The aim is to find the share of Cs replaced by K at which the density of Cs2TiAg2Te4 (P4_2/mcm) reaches 5.3 g/cm³, within 0.1 g/cm³. Calculations with r2SCAN in VASP are used. Results can be obtained for 0, 25, 50, 75 and 100 %, but not for intermediate or other settings.

Starting at 100 %, the result is 4.7 g/cm³.
With the value of the first run too low at the extreme setting, the search can proceed in one direction only. It continues with 50 %, giving 5.0 g/cm³.
The last step went the right way but not far enough, so 25 % is next. It gives 5.1 g/cm³.
The direction was right, the step too short. A run further on, at 0 %, gives 5.3 g/cm³.
This is within tolerance of the target, 5.3 g/cm³, and the search ends after four runs.